The question is this. At which biaxial strain in the (001) plane does the density of NiIrSi2 (Pmn2_1) reach 10.000 g/cm³, within 0.030 g/cm³? We answer it with calculations using PET-OMAD-S in UPET 0.3.1. The choice is restricted. Runs are possible at -3, -1.5, 0, +1.5 and +3 %, and not at values in between.

At 0 %, the starting point, the value comes out as 9.712 g/cm³.
Here the result is too low. Since stretching a crystal usually lowers its density, we can tell where to look rather than guess. The next run uses -1.5 %, and it yields 9.848 g/cm³.
The last two runs define a straight line. It meets the target at about -3.2 %, so we take the nearest setting, -3 %. The result is 9.985 g/cm³.
The result lies within the tolerance, so no further runs are needed.